At which share of S replaced by Se does the mean nearest-neighbour distance of BiSCl (Pnma) reach 2.7120 Å, within 0.0050 Å? We answer this with r2SCAN+D4 calculations in VASP. The accessible settings are restricted to 0, 25, 50, 75 and 100 %.

The run at 25 % returns 2.7345 Å. This is too high, and one run does not show the direction, so a second run follows at 50 %. It gives 2.7620 Å.

Linear estimation puts the target at about 5 %. The nearest setting available is 0 %, giving 2.7111 Å. The target is reached at 0 %, with 2.7111 Å.